I have 12 crystals of four elements to choose from and want one with a minimum direct gap of 2.908 eV, within 0.100 eV. The minimum direct gap is calculated with r2SCAN+rVV10 in VASP, candidate by candidate.

For each candidate, the volume per atom is known from earlier calculations and is given here.

```
candidate,structure,volume per atom (Å³)
Na2AlGaS4,I-4,22.08
Mo2TeSe2S,P3m1,21.08
AlGaAu2S4,I-4,20.71
GeBiSbTe4,R-3m,31.89
HfTiPb2O6,P4/mmm,12.95
LaTiNO2,I2_12_12_1,12.22
K2Al2Sb2O7,P-3m1,16.77
LaScAl2O6,P4/mmm,10.06
ZrSnSe3S,P3m1,25.33
KHf2BiO6,Fm-3m,13.61
Ge4TeSe2S,Pm,24.30
Sn8Te3Se4S,Pm,28.97
```

Earlier results on crystals of four elements link a larger volume per atom to a smaller minimum direct gap in most cases, and I rely on that when picking candidates. The first candidate is AlGaAu2S4. Its minimum direct gap comes out as 0.830 eV. Since the value is too low, I choose a crystal with a smaller volume per atom, namely LaScAl2O6 at 10.06 Å³. Its result is 2.940 eV. This crystal meets the requirement, so no further candidates need to be checked.